The aim is to find the pressure at which Ga2SeS (P-6m2) has a density of 4.792 g/cm³, to within 0.020 g/cm³. I use SevenNet-0+D3(BJ) in SevenNet. The settings I can compute are limited to 0, 1, 2 and 3 GPa.

At 0 GPa, the result is 4.491 g/cm³.

Result so far: too low. It is known that pressure raises the density, which points to 2 GPa. That run gives 4.783 g/cm³. The value is close enough to 4.792 g/cm³, so I end the search after two runs.